# W2MoSi6 (C222): finding the biaxial strain in the (100) plane that gives the wanted minimum optical phonon frequency

This report tracks a search: we vary the biaxial strain in the (100) plane for W2MoSi6 (C222) until its minimum optical phonon frequency reaches 136 cm⁻¹ within 1 cm⁻¹, calculating with PBE in GPAW. At present the workflow accepts just the settings 0, +0.8, +1.6 and +2.4 %.

The first run, at 0 %, gives 153 cm⁻¹.
At the outermost setting the first run gives a value that is too high. The remaining candidates all lie on one side, and the next run, with +0.8 %, gives 148 cm⁻¹.
A straight line through the last two runs reaches the target at about +2.72 %. The nearest available setting is +2.4 %, and it gives 136 cm⁻¹.
The result matches 136 cm⁻¹ within the tolerance, and the search stops after three runs.